Finding a crystal with a chosen formation energy among crystals that contain aluminium

Calculations with MACE-MPA-0+D3(BJ) in MACE are made for one candidate after another, to find which of 12 crystals that contain aluminium has a formation energy of -2.9929 eV/atom within 0.1000 eV/atom.

The following table lists the mean atomic mass of each candidate, which is already known.

| candidate | structure | mean atomic mass (u) |
|---|---|---|
| LuAlGa2O6 | R3 | 43.74 |
| Y2Sc2AlN5 | C2/m | 36.47 |
| Al2SbP | R3m | 51.67 |
| NaAl2AgSe4 | I-4 | 62.59 |
| Al2GaAsP2 | P3m1 | 43.43 |
| AlCd2AuTe4 | I-42m | 119.90 |
| Al2GaIn9Se12 | P31m | 87.70 |
| Sc3Al2Ga2InO12 | R3 | 31.75 |
| CaZrAl2O6 | I-42m | 28.13 |
| LiAlO2 | I4_1/amd | 16.48 |
| AlGa3In2Sb5As | Cm | 95.79 |
| AlGaIn8As10 | Cm | 88.22 |

For crystals that contain aluminium, previous results indicate that the formation energy is mostly higher where the mean atomic mass is higher. Candidates are chosen accordingly.

1. For the first candidate, Al2SbP, the formation energy is found to be -0.2604 eV/atom.
2. Since the result is too high, CaZrAl2O6 is chosen next for its lower mean atomic mass of 28.13 u. The result is -3.2783 eV/atom.
3. A linear estimate places the target at a mean atomic mass of about 30.36 u. Among the remaining candidates, Sc3Al2Ga2InO12 is nearest with 31.75 u, and its result is -2.9326 eV/atom.

This matches the target of -2.9929 eV/atom within the tolerance, so the search is complete.